Choosing the biaxial strain in the (001) plane to tune the minimum direct gap of W2MoO9 (Cmmm)

Using VASP and PBE, we sought the biaxial strain in the (001) plane at which the minimum direct gap of W2MoO9 (Cmmm) comes to 0.85 eV, with a tolerance of 0.01 eV. The calculations are limited to 0, +0.75, +1.5 and +2.25 %.

A first calculation at 0 % yields 1.01 eV. With the first run at an extreme setting and its value too high, the search can only continue to one side. +1.5 % gives 0.90 eV. From a straight line through the last two runs, the estimate is +2.18 %. The run at +2.25 %, nearest to it, gives 0.85 eV. This lies close enough to the target of 0.85 eV, and the search is complete after three runs.